The question here is at which biaxial strain in the (11-20) plane the maximum zone-centre phonon frequency without LO shift of LiNbO2 (P6_3/mmc) reaches 709 cm⁻¹, within 1 cm⁻¹, and we answer it with PBEsol calculations in VASP 6.6.1. Runs are only possible at the following settings: -0.5, 0, +0.5 and +1 %.

The first run, at 0 %, gives 704 cm⁻¹. Since the value is too low and one point alone gives no direction, we try +1 % next, which yields 696 cm⁻¹. Fitting a straight line through the two most recent results gives about -0.62 %, and the nearest setting, -0.5 %, yields 709 cm⁻¹. That is close enough to the target of 709 cm⁻¹, and no further runs are needed.